This section determines the share of Sr replaced by Mg that brings the density of SrO (rock salt) to 3.9 g/cm³ within 0.1 g/cm³. The calculations use PBEsol in GPAW. The calculations cover only the settings 0, 25, 50, 75 and 100 %.

At 50 %, the starting point, the calculation yields 4.3 g/cm³.

We are above the target but cannot yet tell which way to move, so we calculate at 100 % as well. This gives 3.6 g/cm³.

The last two runs, joined by a straight line, point to roughly 79 %. We choose 75 %, the nearest available setting, and find 3.9 g/cm³.

The result is close enough to the target of 3.9 g/cm³, so no further run is needed.